Density of Mg3BN3 (P4/mmm) as a function of biaxial strain in the (100) plane

Mg3BN3 (P4/mmm): the biaxial strain in the (100) plane that gives a density of 2.74 g/cm³ within 0.01 g/cm³ is sought. Each run uses r2SCAN in VASP. The available settings are -0.75, 0, +0.75 and +1.5 %, and no others can be run.

Starting at +0.75 %: 2.77 g/cm³.

Current result: too high. Because stretching a crystal usually lowers its density, +1.5 % is the setting to try next. The run gives 2.74 g/cm³.

Close enough to the target of 2.74 g/cm³. Search finished.